We look for an effective electron mass of 0.337 mₑ, to within 0.010 mₑ, among 12 crystals of four elements, calculating the candidates one by one with PBEsol+D3 in SIESTA 5.4.2. The geometries were not relaxed in this step, but earlier with PBEsol.

The following table summarises what earlier calculations tell us about the minimum direct gap of each candidate.

```
candidate	structure	minimum direct gap (eV)
Al2GaP2N	Cm	0.362
Zn6Cd2SeS7	P3m1	1.423
SiGeSn2O8	I-4	1.428
Cs2Sn2Br3Cl3	P-4m2	0.365
LiH2BrO	Cmcm	4.608
Si2GeSnO8	Cmm2	2.188
MgCdHgTe3	P3m1	0.561
Cs2Ge2Br3Cl3	P-4m2	0.413
AlGaInAs3	Cm	0.671
Mg2Al3GaO8	Cm	3.357
LuGa2InO6	R3	2.490
MgCdSn2O6	R3	1.752
```

For crystals of four elements, earlier results suggest that the effective electron mass is mostly larger where the minimum direct gap is larger. We let this guide the search.

1. The first candidate is MgCdHgTe3, and its effective electron mass comes out as 0.052 mₑ.
2. The value is too low. LiH2BrO has a larger minimum direct gap, namely 4.608 eV, so it comes next, giving 0.368 mₑ.
3. The result is above the target, so we pick a crystal with a smaller minimum direct gap. Mg2Al3GaO8, at 3.357 eV, gives 0.343 mₑ.

With this result inside the tolerance, the search has found its crystal after three runs.